In this exercise we ask at which biaxial strain in the (10-10) plane the mean nearest-neighbour distance of Ni (hcp) reaches 2.37 Å, within 0.01 Å. We answer the question with LDA calculations in GPAW 26.7.0. You are limited to the settings -3, -2, -1 and 0 %, and no runs can be made at values in between.

The first calculation, at -3 %, yields 2.35 Å. Our current result is too low, and we know that stretching a crystal usually moves its atoms apart. This tells us which side of the range to search, and the next run, with -2 %, gives 2.37 Å. That is close enough to the target of 2.37 Å, and the search stops after two runs.